Which of 15 crystals of space group Pmn2_1 that contain arsenic has a volume per atom of 22.82 Å³, within 0.60 Å³? The volume per atom is calculated with PBEsol in Quantum ESPRESSO, one candidate at a time.

The mean atomic mass, already known, is listed for each candidate:

| candidate | mean atomic mass (u) |
|---|---|
| Al2SbAs | 63 |
| Li3AsO4 | 20 |
| GaIn2Sb2As | 103 |
| Ga2SbAs | 84 |
| GaAlAs2 | 62 |
| Al2AsP | 40 |
| AlInAs2 | 73 |
| InPt2As | 145 |
| Ga2AsP | 61 |
| Ca6AsPN2 | 37 |
| Ga2AsN | 57 |
| Mn2AsP | 54 |
| Cu3AsS4 | 49 |
| FeAsCl | 55 |
| B2AsN | 28 |

In earlier results for crystals of space group Pmn2_1 that contain arsenic, the volume per atom is mostly larger where the mean atomic mass is higher. This was taken as a guide for the search among crystals of space group Pmn2_1 that contain arsenic.

The search begins with Mn2AsP, which gives 12.57 Å³. To raise the value, Ga2SbAs is calculated (mean atomic mass 84 u, higher): 25.45 Å³. A straight line through the last two results puts the target at a mean atomic mass of about 78 u. Of those left, AlInAs2 comes nearest (73 u) and gives 25.34 Å³. Too high. Next is GaAlAs2, whose mean atomic mass is lower (62 u). Result: 22.79 Å³. With this result the search ends, since this crystal is the one being looked for.